# On the share of S replaced by Se required for a given transverse speed of sound in GaAg2BS4 (I-4)

The question addressed here is what share of S replaced by Se gives GaAg2BS4 (I-4) a transverse speed of sound of 1.94 km/s, allowing a deviation of 0.02 km/s. It is answered by calculations with PET-OMAD-S in UPET. The setting may take the values 0, 25, 75 and 100 % and no others.

The value obtained at 25 %, the starting point, is 2.09 km/s.

This is above the target. Since a single run does not show which direction to take, a second run is made at 75 %, giving 1.94 km/s. The tolerance is satisfied with this run, which concludes the search after two runs.